Biaxial strain in the (0001) plane needed for the target density of CeZr (R-3m)

We look for the biaxial strain in the (0001) plane at which CeZr (R-3m) has a density of 7.938 g/cm³, within 0.007 g/cm³. All runs use PBEsol in GPAW. The available settings are limited to 0, +0.5, +1 and +1.5 %.

Run 1 at +0.5 % gives 7.983 g/cm³. So far the result is too high, and stretching a crystal usually lowers its density. The search therefore moves to +1 %, giving 7.934 g/cm³. This is close enough to the target, and the search ends after two runs. Between the runs, linear interpolation places exactly 7.938 g/cm³ at about +0.959 %.